Searching crystals that contain aluminium for a wanted band gap

The task is to find, among 8 crystals that contain aluminium, a crystal whose band gap is 0.230 eV to within 0.040 eV. The band gap is computed with PBE in CP2K, one crystal after another. The crystal structures had been relaxed with PBEsol before these calculations.

The table lists the mean atomic mass of the candidates, which is known in advance.

| candidate | structure | mean atomic mass (u) |
|---|---|---|
| AlGa4InAs6 | P3m1 | 73 |
| Al10Sb3As2P5 | Pm | 47 |
| AlFe | CsCl type | 41 |
| Sc2Al4GaInO12 | P1 | 29 |
| Al10Cu4Ru | R-3m | 42 |
| Zr3Hf3Al2N2 | Amm2 | 89 |
| AlInAs2 | P3m1 | 73 |
| ScAl2N3 | P-3m1 | 23 |

Earlier results for crystals that contain aluminium show that those with a higher mean atomic mass mostly have a smaller band gap. We use this to decide which candidate to try next.

Starting with Sc2Al4GaInO12, we find a band gap of 3.582 eV. The value exceeds the target. Next is AlGa4InAs6, with a higher mean atomic mass, namely 73 u. The calculation gives 0.218 eV. This crystal matches the target of 0.230 eV, and the search ends after two runs.